For PbCl2 (Pnma), the question is at which biaxial strain in the (001) plane the minimum direct gap reaches 3.72 eV, within 0.01 eV. Calculations with PBEsol in GPAW answer it one run at a time. The atomic positions and cell shapes come from an earlier relaxation with r2SCAN, a different method from the one used for the values themselves. The calculations can only be carried out at a fixed set of settings, namely 0, +1.5, +3 and +4.5 %.

The search opens at 0 %, with a result of 3.81 eV. The first run already used a setting at one end of the available range, and its result came out too high. That leaves only settings on one side to try, so the next run uses +1.5 %. It gives 3.77 eV.

Following a straight line through the latest two runs leads to roughly +3.4 %. At +3 %, the closest setting, the value is 3.72 eV. That result lies within the tolerance, and the search ends here, after three runs.